**Tuning the volume per atom of CdHg4Te3Se2 (C2/m) by pressure**

Using UPET with PET-MAD-S 1.6, I looked for the pressure at which the volume per atom of CdHg4Te3Se2 (C2/m) came to 26.6 Å³, allowing a deviation of 0.1 Å³. I was limited to runs at 0, 1.5, 3 and 6 GPa, so no intermediate settings were tried.

At 3 GPa, the first result was 25.3 Å³. Since pressure lowers the volume per atom and the current value was too low, the next run went to 0 GPa. That run gave 26.6 Å³. The result was within the tolerance, which ended the search after two runs.